**Screening of crystals that contain bismuth for a target minimum direct gap**

The question addressed is which of 9 crystals that contain bismuth has a minimum direct gap of 1.4 eV, within 0.1 eV. The minimum direct gap is calculated one candidate at a time with PBE in the unnamed code. The following table lists the mean nearest-neighbour distance of the candidates, taken from earlier calculations.

| candidate | mean nearest-neighbour distance (Å) |
|---|---|
| CsBiO2 (C2/c) | 2.33 |
| BiPO4 (Pbcn) | 1.71 |
| Au2BiSbS4 (Cc) | 2.40 |
| La2BiClF2 (P4mm) | 2.77 |
| Bi2Sb2Te5Se (Cm) | 3.02 |
| Al5BiSb4 (I-4m2) | 2.71 |
| AlBiO3 (I4/mcm) | 2.03 |
| ScBiO3 (R3m) | 2.06 |
| KBiTe2 (R-3m) | 3.28 |

For crystals that contain bismuth, it is known from earlier results that a larger mean nearest-neighbour distance mostly goes with a smaller minimum direct gap. Candidates are chosen with this in mind.

1. A first calculation was made for ScBiO3, giving 3.5 eV.
2. That is too high, so the next candidate should have a larger mean nearest-neighbour distance: La2BiClF2, with a mean nearest-neighbour distance of 2.77 Å. It gives 0.2 eV.
3. The linear estimate based on the last two results is a mean nearest-neighbour distance of about 2.51 Å. Since Au2BiSbS4, with 2.40 Å, comes nearest among the remaining candidates, it was chosen, and 1.6 eV was found.
4. Since the result was too high, Al5BiSb4 was chosen next for its larger mean nearest-neighbour distance of 2.71 Å. A value of 0.9 eV was obtained.

At this stage the search is considered complete, with no crystal found. The results so far, read together with the search rule, point to a mean nearest-neighbour distance between 2.40 Å and 2.71 Å. No untried candidate is located in that range. Of all the results, the one for Au2BiSbS4 came closest, at 1.6 eV. The total effort amounted to four runs.